**Candidates among crystals of space group P1 that contain boron for a wanted density**

I looked for a density of 12.82 g/cm³, within 0.10 g/cm³, among 15 crystals of space group P1 that contain boron. Each candidate was calculated in turn, using PBE in VASP 6.6.1. For guidance I used the mean atomic mass, which is known for all of them:

```
candidate        mean atomic mass (u)
Cs4Ga3BSe12                     84.96
Na2Li2B2O5                      14.68
BaSrLi2B6S12                    31.29
KNa7B4O10                       18.33
Al5BN6                          19.15
Al4B2P5N                        24.87
Al6GaInB4As12                   53.70
RbKIn2B2P4H2O18                 26.32
NaLi7B4O10                      12.49
Al3InB2N6                       25.12
Na7AgB4O10                      21.46
Na7LiB4O10                      16.87
ZnCuPd2Ir4B4                    96.16
In5BAs4P2                       78.88
Al10GaBN12                      21.60
```

For crystals of space group P1 that contain boron, earlier results show a clear trend. A higher mean atomic mass usually means a higher density. So I picked candidates with that in mind. The first candidate was Na2Li2B2O5. Its density came out at 2.31 g/cm³. That is too low, so I picked a crystal with a higher mean atomic mass: ZnCuPd2Ir4B4, at 96.16 u. It gave 12.85 g/cm³. That matches 12.82 g/cm³ within the tolerance. This is the one. It took two runs.